## Which biaxial strain in the (11-20) plane gives YAlO3 (P6_3/mmc) the wanted density

The task was to set the biaxial strain in the (11-20) plane so that YAlO3 (P6_3/mmc) had a density of 4.56 g/cm³, within 0.01 g/cm³. Calculations with vdW-DF-C09 in SIESTA 5.4.2 answered it. The available settings were 0, +1.5, +3 and +4.5 %. No others could be used.

A first run at 0 % came out at 4.60 g/cm³. Stretching a crystal usually lowers its density. The value so far was too high, so this fixed the side to search. We ran +3 % and obtained 4.46 g/cm³. From the last two runs, a straight line gave about +0.9 %. We took +1.5 %, the closest available. It gave 4.53 g/cm³. The target of 4.56 g/cm³ fell between the results for 0 % and +1.5 %. These were neighbours among the settings. Neither came within the tolerance. The search found no setting. The nearest result was 4.53 g/cm³, for +1.5 %. A linear estimate put the target at about +0.9 %.